The aim here is to find the biaxial strain in the (001) plane at which AlCuSiSe4 (I-4) has a density of 4.50 g/cm³, within 0.01 g/cm³. The density was calculated with PBE in the unnamed plane-wave code. Runs could be performed only at -3, -1.5, 0, +1.5 and +3 %.

The first run, at 0 %, gives 4.42 g/cm³.

At this point the value is too low. It is known that stretching a crystal usually lowers its density. Following this, we chose -1.5 %, which gives 4.50 g/cm³.

This is within the tolerance, so the search is complete.